The question for MoTeS (sheet) is this: at which share of Te replaced by Sb does its distance to the site's neighbours come to 2.789 Å, within 0.001 Å? Calculations with PBE in VASP will tell us. We should keep in mind that runs are possible only at 0, 8.33, 14.29 and 25 %.

The search opens with a run at 14.29 %, which gives 2.792 Å. Since the result is too high and one point does not reveal the direction, we try 8.33 % next and obtain 2.789 Å. This meets the target of 2.789 Å within the tolerance, which brings the search to an end.